The question is which of 11 crystals that contain europium has a maximum atomic spin moment of 6.67 μB, within 0.01 μB. The maximum atomic spin moment is calculated with PBE+U in VASP, one candidate at a time. For each candidate, the volume per atom was calculated earlier. The table below collects these values.

| candidate | structure | volume per atom (Å³) |
|---|---|---|
| EuReC2 | Cmcm | 16.0 |
| Ba2Eu3Si7 | P-62m | 25.9 |
| EuCo9Si2 | I4_1/amd | 12.4 |
| EuNi2Ge3 | I4/mmm | 17.7 |
| EuAl2Ge | Pnma | 22.5 |
| Eu2Pd2Sn | P4/mbm | 25.1 |
| EuRh2Sn4 | Cmcm | 22.9 |
| EuSi3GeO9 | P-6c2 | 12.9 |
| EuRh2SiP | I4/mmm | 17.4 |
| Eu3Ga7Cu4 | C2/m | 19.4 |
| Ba5Eu4Mg4 | I4/m | 46.6 |

Earlier results for crystals that contain europium show a trend. Those with a larger volume per atom mostly have a larger maximum atomic spin moment. This guides the choice of candidates.

1. First, EuRh2Sn4 is tried. Its maximum atomic spin moment is 6.73 μB.
2. Too high. The next pick is EuCo9Si2, whose volume per atom is smaller, at 12.4 Å³. It gives 6.67 μB.

This crystal is the one sought. The search ends after two runs.